Out of 10 crystals that contain germanium, the goal is one with a band gap of 4.84 eV, within 0.10 eV. Candidates are calculated one after another with r2SCAN+D3(BJ) in VASP. The mean nearest-neighbour distance of every candidate is available from previous calculations, listed below.

```
candidate	structure	mean nearest-neighbour distance (Å)
Mg4SiGe	R-3m	2.726
Ge3SnO8	Cmmm	1.905
Ge2SeS3	P3m1	2.433
Sc2GeTe4	R-3m	2.800
Ge3Sb2O9	P6_3/m	1.778
GeSn3Se4S4	P-3m1	2.598
Ge2H2O3	R-3	1.611
SiGe3C4	P-43m	1.922
ZnGeN2	P-6m2	1.865
MgGeH6	R-3	1.694
```

What helps in picking candidates is that, for crystals that contain germanium, earlier results mostly pair a larger mean nearest-neighbour distance with a smaller band gap.

I started with ZnGeN2, which gives 0.00 eV. To bring the value up, the next candidate needs a smaller mean nearest-neighbour distance. That is Ge2H2O3, with 1.611 Å, which gives 4.89 eV. So this crystal is the one, found after two runs.